### Matching a chosen minimum direct gap among crystals that contain gallium: a worked exercise

Our target is a minimum direct gap of 1.477 eV, with a tolerance of 0.100 eV. The candidates are 10 crystals that contain gallium. We compute their minimum direct gaps one by one with LDA (VWN) in FLEUR. Before these calculations, all structures had been relaxed with PBE. Each candidate's mean atomic mass is given below. These values are known before the search begins.

```
candidate,mean atomic mass (u)
Al2GaAsP2 (P3m1),43.43
GaBiO3 (R-3c),65.34
AlGa5N6 (Cm),38.30
Ga2CdTe4 (I-4),108.89
ScGaO3 (Pnma),32.54
GaN (wurtzite),41.87
Sr2NbGaO6 (Fm-3m),43.39
YGaN2 (Pmc2_1),46.66
Al2GaAs3 (I-4m2),58.08
GaAlAs2 (P3m1),61.64
```

Among crystals that contain gallium, a higher mean atomic mass mostly goes with a smaller minimum direct gap. This is known from earlier results. It helps us choose the next candidate.

The first candidate is ScGaO3. Its minimum direct gap comes out as 3.990 eV. Too high. Next comes GaBiO3, with a higher mean atomic mass of 65.34 u. It yields 2.430 eV. This is too high. So we choose a crystal with a higher mean atomic mass: Ga2CdTe4, with 108.89 u. It gives 0.865 eV. The results so far, together with the rule that guided the search, place the wanted crystal at a mean atomic mass between 65.34 u and 108.89 u. None of the untried candidates has a mean atomic mass in that range. The closest result was that of Ga2CdTe4, at 0.865 eV. The search therefore ends here without a match.